# Mean nearest-neighbour distance of Ti (hcp) as a function of shear strain between [0001] and [11-20]

This search finds the shear strain between [0001] and [11-20] that brings the mean nearest-neighbour distance of Ti (hcp) to 2.822 Å, with a tolerance of 0.004 Å. All runs were done with r2SCAN in VASP. Only the settings 0, +2.25, +4.5 and +6.75 % can be used here, so any value in between has to be judged from these runs.

At 0 %, the result is 2.873 Å. Starting from an extreme setting, the first result was too high. Settings on that side are exhausted by definition, so we move inward to +4.5 %. The result there is 2.821 Å. That result is close enough to the target, and the search ends. By interpolation between the runs, the value would hit 2.822 Å exactly at roughly +4.41 %.